Calculations with MACE-MPA-0 in MACE were used to determine the strain along [0001] under uniaxial stress for which ZrTaC2 (R-3m) reaches a mean nearest-neighbour distance of 2.276 Å, within 0.001 Å. The available runs are restricted to -2, -1, 0, +1 and +2 %, and intermediate settings were not computed.

The search began at 0 %, where the value is 2.269 Å. The value so far is too low, and since stretching a crystal usually moves its atoms apart, the next run moved to +1 %, which gave 2.273 Å.

By a linear estimate from the last two results the target lies near +1.7 %, so the next run was at +2 %, the closest available, giving 2.276 Å. With this the target of 2.276 Å is met within the tolerance, and the search is complete.